The shear strain between [001] and [100] at which Al3AsP2 (Pmm2) attains a minimum direct gap of 2.127 eV, within 0.005 eV, is sought through calculations with HSE06@PBE in GPAW. Structural relaxation preceded the calculations and was done with PBE. The runs are restricted to 0, +1.2, +2.4 and +3.6 %.

The first run, at +2.4 %, gives 2.089 eV. This is too low, and the direction is not yet known, so a second run is made at +1.2 %, giving 2.127 eV. The target of 2.127 eV is thus met within the tolerance.